Finding a suitable density among crystals of space group Fmm2

Among 11 crystals of space group Fmm2, we look for one with a density of 18.167 g/cm³, within 0.600 g/cm³. The density is calculated with PBE using VASP, for one candidate after another.

The mean atomic mass is already known for every candidate and is listed in the table below.

```
candidate   mean atomic mass (u)
GeSb2Te4                     118
Al6W                          49
Au7Pt9                       196
Sn2Sb2Te                     122
I                            127
BO                            13
ZnCd3Se2S2                    78
Ga3O2                         48
SnPb3S4                      109
Rh3Os5                       157
NiO                           37
```

In earlier results for crystals of space group Fmm2, the mean atomic mass and the density have mostly risen together, so that a higher mean atomic mass usually means a higher density. We follow this pattern when choosing the next candidate.

Our first choice is Ga3O2, and its density turns out to be 4.953 g/cm³. That is too low, so the next candidate should have a higher mean atomic mass: Rh3Os5, at 157 u. It gives 18.443 g/cm³. Since the result lies within the tolerance of the target, this is the crystal we were searching for.